For SiGe (wurtzite), find the thickness of a hydrogen-capped film with (11-20) faces that gives a band gap of 1.40 eV, within 0.05 eV. Method PBE, program Quantum ESPRESSO 7.5. Settings other than 5.9, 7.9, 9.9 and 11.9 Å cannot be run.

First run at 11.9 Å: 1.17 eV. Since the first run already sat at an end of the range and came out too low, the search can only move the other way. 9.9 Å gives 1.37 eV. That meets the target of 1.40 eV within tolerance after two runs. Search complete.